# A search of films that contain oxygen for a prescribed ionisation energy

The aim is to identify, among 12 films that contain oxygen, a crystal with an ionisation energy within 0.10 eV of 6.65 eV. The ionisation energy is obtained with PBEsol in VASP for a single candidate at a time. For each of the candidates, the mean nearest-neighbour distance is already known from previous calculations and is shown below.

```
candidate         crystal structure                     film  mean nearest-neighbour distance (Å)
GeTe2O6(010)                 P2_1/c                    6.9 Å                                1.909
Ba2ZnO3(001)                   C2/c                   12.4 Å                                2.157
MgZnO2(010)                       –  11 Å, Mg at the surface                                1.931
SnSiO4(100)                 P-42_1m                    4.5 Å                                1.695
NaNbO3(10-11)                   R-3                   17.7 Å                                1.970
TiGeO4(010)                    Cmmm                    9.6 Å                                1.881
In2Ge2O7(110)                  C2/m                   15.7 Å                                1.827
Ta3In3Te4O8(001)                  –   8 Å, Te at the surface                                2.136
V2Zn2O7(110)                   C2/m                    5.0 Å                                1.767
ErTaO4(100)                   I-4m2                    8.0 Å                                1.965
HfTiO4(001)                       –    7 Å, O at the surface                                1.914
Hf2In2O7(010)                  C2/m                    4.5 Å                                1.979
```

Earlier results for films that contain oxygen show that those with a larger mean nearest-neighbour distance mostly have a lower ionisation energy. This guides the choice of candidates.

The first calculation concerns Ba2ZnO3(001), and the result is 4.16 eV. This is too low, so a crystal with a smaller mean nearest-neighbour distance is taken next: TiGeO4(010), whose mean nearest-neighbour distance is 1.881 Å. It gives 7.48 eV. Drawing a straight line through the last two points, one expects the target at a mean nearest-neighbour distance of roughly 1.950 Å. ErTaO4(100), with 1.965 Å, lies nearest to this and yields 6.02 eV. On a linear estimate from the two most recent results, the target corresponds to a mean nearest-neighbour distance near 1.929 Å. The closest remaining candidate is MgZnO2(010), at 1.931 Å. Its result is 5.21 eV. This runs counter to the guiding tendency: MgZnO2(010) is further from the target than before. The mean nearest-neighbour distance accounts for the result only in part, and the search continues. Since the value is too low, GeTe2O6(010) is calculated next, its mean nearest-neighbour distance (1.909 Å) being smaller. The result is 6.67 eV. This crystal therefore meets the requirement, and the search ends.